## Biaxial strain in the (001) plane required for a target density in Sn4Te2SeS (P2/m)

This search finds the biaxial strain in the (001) plane for which Sn4Te2SeS (P2/m) reaches a density of 6.33 g/cm³, with a tolerance of 0.01 g/cm³. Runs use PET-OMAD-S in UPET. Permitted settings for the runs are -3, -1.5, 0, +1.5 and +3 %. Intermediate values are not available.

The first run, at 0 %, gives 6.27 g/cm³.

The value is too low. Since stretching a crystal usually lowers its density, the next run uses -3 %, which gives 6.41 g/cm³.

The last two runs, joined by a straight line, meet the target at roughly -1.3 %. The next run is at -1.5 %: 6.33 g/cm³.

That meets the target within the tolerance. The search stops here after three runs.